For ScSb (rock salt), the biaxial strain in the (110) plane is sought at which the density equals 5.34 g/cm³ within a tolerance of 0.01 g/cm³. The calculations use MACE-MPA-0 in MACE 0.3.16. At settings other than -1, -0.5, 0, +0.5 and +1 %, no runs could be done.

A first run is made at 0 %. It gives 5.41 g/cm³. The current result is too high, and stretching a crystal usually lowers its density. This fixes the side on which the next setting is chosen. At +1 % the calculation gives 5.34 g/cm³. This lies within the tolerance, and the search ends after two runs.